**Search among nitrogen-doped crystals that contain oxygen for a given substitution energy**

Sought among 10 nitrogen-doped crystals that contain oxygen: a substitution energy of 4.688 eV, within 0.060 eV. Candidates are calculated one at a time with r2SCAN in the unnamed plane-wave code. Earlier calculations give the change in volume per atom of each candidate:

| candidate | crystal structure | defect | change in volume (%) |
|---|---|---|---|
| K6Si2O7 | P2_1/c | N-doped, cell of 30 atoms | 1.04 |
| MgSb2O6 | P4_2/mnm | N-doped, cell of 36 atoms | 0.78 |
| TiNiO3 | R-3 | N-doped, cell of 40 atoms | -0.33 |
| SrRu2O6 | P-31m | N-doped, cell of 27 atoms | 0.09 |
| HfTi3O8 | Cm | N-doped, cell of 36 atoms | 0.68 |
| La2Si2O7 | P2_1/m | N-doped, cell of 44 atoms | 0.93 |
| Sc2O3 | R-3c | N-doped, cell of 40 atoms | 0.61 |
| Li2MnO3 | C2/m | N-doped, cell of 36 atoms | 0.52 |
| Zn4SiSnO8 | F-43m | N-doped, cell of 56 atoms | 0.06 |
| CaCu2O3 | Pmmn | N-doped, cell of 48 atoms | 0.27 |

For nitrogen-doped crystals that contain oxygen, earlier results link a larger change in volume per atom mostly to a higher substitution energy. The choice of candidates follows this.

1. First candidate: N-doped SrRu2O6, 2.882 eV.
2. Below the target, so a larger change in volume per atom is tried next. N-doped K6Si2O7, at 1.04 %, gives 5.278 eV.
3. A straight line through the last two results puts the target at a change in volume per atom of about 0.81 %. Nearest among those left is N-doped MgSb2O6 (0.78 %), giving 4.648 eV.

This crystal is the one looked for, and the search ends here.